Among 12 crystals of space group P-3m1, I looked for one with a minimum direct gap of 4.40 eV to within 0.09 eV, running HSE06@PBE in GPAW 26.7.0 on one candidate after the other. Before these calculations, the structures had been relaxed with PBE.

For each candidate the mean atomic mass is already available, as listed here.

| candidate | mean atomic mass (u) |
|---|---|
| Li2AgF3 | 29.79 |
| Cs3Sb2I9 | 127.45 |
| HfAl2CdO6 | 44.09 |
| Mg2CdO3 | 34.84 |
| Ba3ZrSn2O9 | 58.98 |
| Rb3Ta2NbO9 | 57.01 |
| Cs2PtC2 | 96.98 |
| Cs3Sb2Cl9 | 68.66 |
| Cs3Sb2Br9 | 97.24 |
| MgZn2Br6 | 70.50 |
| Sr3MgNb2O9 | 41.13 |
| CsInI2 | 125.38 |

In earlier results for crystals of space group P-3m1, the mean atomic mass and the minimum direct gap mostly move in opposite directions. A higher mean atomic mass therefore points to a smaller minimum direct gap, and that guides the choice.

The first candidate is Sr3MgNb2O9, with a minimum direct gap of 4.89 eV. The last result lies above the target. Going to a higher mean atomic mass, the choice is Ba3ZrSn2O9 with 58.98 u, giving 4.40 eV. That matches the target within the tolerance, so the search stops with this crystal.